Using VASP 6.6.1 with PBEsol, we calculate the maximum zone-centre phonon frequency without LO shift of 12 crystals that contain gold one at a time, until one reaches 221.33 cm⁻¹ within 20.00 cm⁻¹.

The table below lists the mean nearest-neighbour distance for each candidate, as known from earlier calculations.

```
candidate,structure,mean nearest-neighbour distance (Å)
In2Cu2Au,P3m1,2.5889
AuCSN,R3m,1.5133
CdAuSn,P6_3/mmc,2.8750
AuF,I4_1/amd,2.0666
LiAu2N,P4/mmm,2.0372
CaAuSb,P6_3/mmc,2.8946
BaAuTeF,P4/nmm,2.7433
RbAuBr4,P2_1/c,2.6184
NaSr2AuO4,P4/mmm,2.1905
Ga2Au,antifluorite,2.6348
InAuPtSn,P3m1,2.7254
TlAuO,Cmme,2.1623
```

Earlier results for crystals that contain gold show that those with a larger mean nearest-neighbour distance mostly have a lower maximum zone-centre phonon frequency without LO shift. This guides the choice of candidates.

We start with AuCSN, which gives 2179.08 cm⁻¹.

With the result too high, we turn to CaAuSb, which has a larger mean nearest-neighbour distance (2.8946 Å). Result: 196.85 cm⁻¹.

The linear estimate from the last two results is a mean nearest-neighbour distance of about 2.8775 Å. CdAuSn, with 2.8750 Å, is nearest among those left and gives 148.83 cm⁻¹.

Contrary to the rule of thumb, CdAuSn moved further from the target. Mean nearest-neighbour distance alone does not decide the outcome, and we carry on. Since the result falls short, the next pick has a smaller mean nearest-neighbour distance: BaAuTeF at 2.7433 Å, yielding 226.15 cm⁻¹.

Here the search ends, since this is the crystal that was looked for.